The question addressed is which of 10 crystals that contain magnesium reaches a band gap of 1.9 eV, within 0.1 eV. The band gap is obtained candidate by candidate from r2SCAN+SOC calculations in the unnamed code. The calculations were performed on structures that had been relaxed with r2SCAN beforehand. Known values of the mean atomic mass are listed for each candidate in the table below.

\begin{tabular}{lr}
\hline
candidate & mean atomic mass (u) \\
\hline
Mg3Sn (P6\_3/mmc) & 47.91 \\
Mg2SbN3 (Cmc2\_1) & 35.40 \\
YMgAg (P-62m) & 73.69 \\
MgHgTe2 (P3m1) & 120.02 \\
Mg2PN3 (Cmc2\_1) & 20.27 \\
Mg2Zn2TeS3 (P3m1) & 50.39 \\
Mg2AsN3 (Cmc2\_1) & 27.59 \\
BaMg2Ge2 (I4/mmm) & 66.24 \\
MgZn2O3 (Cmc2\_1) & 33.84 \\
MgNbPt2 (P4/mmm) & 126.84 \\
\hline
\end{tabular}

The choice of candidates is guided by earlier results for crystals that contain magnesium, in which a higher mean atomic mass mostly accompanies a smaller band gap.

Starting with Mg3Sn, one obtains a band gap of 0.0 eV.

As the result falls short of the target, the next candidate should have a lower mean atomic mass. Mg2PN3, at 20.27 u, is chosen and yields 4.3 eV.

A linear estimate from the last two results places the target near a mean atomic mass of 35.70 u. The nearest remaining candidate is Mg2SbN3, with 35.40 u, which yields 2.0 eV.

This crystal therefore meets the target of 1.9 eV, and the search concludes after three runs.